For NiSi2 (fluorite), the share of Ni replaced by Ru is varied until the density comes to 5.52 g/cm³ within 0.05 g/cm³, with each run calculated by PBEsol in the unnamed plane-wave code. We can run the calculations at 0, 25, 50, 75 and 100 %, and at no other settings.

The first run, at 0 %, gives 4.88 g/cm³.
Too low at the extreme setting means the remaining settings are all on one side. The next run uses 50 % and returns 5.43 g/cm³.
Next comes 100 %, further along the same direction, because the last step was too small. The result is 5.86 g/cm³.
With the target between the values at 50 % and 100 %, a run at 75 % follows, giving 5.67 g/cm³.
At this point the search stops with no setting inside the tolerance. For the neighbours 50 % and 75 % the results enclose 5.52 g/cm³, and the nearer one is 50 %, with 5.43 g/cm³. Drawing a straight line between the two results gives about 59 % for the target.